We seek, among 13 crystals of three elements, a crystal whose shear modulus equals 48.27 GPa to within 3.00 GPa. Each candidate is computed in turn with MACE-MPA-0 in MACE.

The table below lists the mean nearest-neighbour distance of each candidate, known from earlier calculations.

| candidate | structure | mean nearest-neighbour distance (Å) |
|---|---|---|
| KCuO | P4/mmm | 2.1797 |
| KLuTe2 | R-3m | 3.1749 |
| CoCuPd | P3m1 | 2.5628 |
| NbVO4 | Imm2 | 1.9144 |
| Cu6PtRh | P-6m2 | 2.6056 |
| HfNb3O8 | Cmmm | 2.0524 |
| TaRuSe4 | P2_1/c | 2.5177 |
| Ti3Mo2N5 | I4/mmm | 2.1153 |
| Al2SbAs | R3m | 2.5261 |
| V2HgS4 | spinel | 2.4624 |
| TiCrN2 | P6_3/mmc | 2.0795 |
| Zn5HgTe6 | P3m1 | 2.7009 |
| Li2MgPb | Heusler | 2.9711 |

The choice of candidates relies on a trend from earlier results for crystals of three elements: a larger mean nearest-neighbour distance mostly goes with a lower shear modulus.

Starting with KLuTe2 yields 16.44 GPa.

Since the value is too low, Li2MgPb is tried next, having a smaller mean nearest-neighbour distance of 2.9711 Å. It yields 12.51 GPa.

Against expectation, Li2MgPb moves the result away from the target, so more than mean nearest-neighbour distance is at work. The search proceeds. Next is CoCuPd, whose mean nearest-neighbour distance of 2.5628 Å is smaller. Its result is 64.71 GPa.

Following a straight line through the last two results points to a mean nearest-neighbour distance of roughly 2.6914 Å. The nearest candidate, Zn5HgTe6 with 2.7009 Å, gives 19.30 GPa.

A straight line through the last two results puts the target at a mean nearest-neighbour distance of about 2.6128 Å. Closest among those left is Cu6PtRh (2.6056 Å), which gives 47.53 GPa.

Matching the target of 48.27 GPa, this crystal is the one sought, found after five runs.